Our question concerns LiScFe2O4 (P4/mmm): which pressure yields a mean nearest-neighbour distance of 1.970 Å within 0.002 Å? We proceed by running PBE calculations in VASP. Since calculations could be done at 0, 2, 4, 6 and 8 GPa only, the question must be answered among these values.

The search opens with a run at 2 GPa, which gives 1.993 Å. The value so far is too high. Since pressure usually brings the atoms closer together, the next setting to try is 4 GPa, which gives 1.985 Å.

A straight line through the last two runs reaches the target at about 7.8 GPa. The nearest available setting is 8 GPa, which gives 1.971 Å. Since this is within the tolerance of the target value, the search is complete after three runs.